### Finding the biaxial strain in its plane that gives ScBi2SbTe4Se2 (single layer) a wanted film height

Using PBE in VASP 6.6.1, we look for the biaxial strain in its plane at which the film height of ScBi2SbTe4Se2 (single layer) comes to 7.140 Å, with a tolerance of 0.020 Å. Our runs are limited to the settings 0, +1.5, +3 and +6 %.

At +6 %, our first run yields 6.780 Å. I start at one end of the range, and the result falls short. This leaves settings on one side only. With +1.5 %, the value becomes 7.146 Å. Since the value is within the tolerance, the search ends.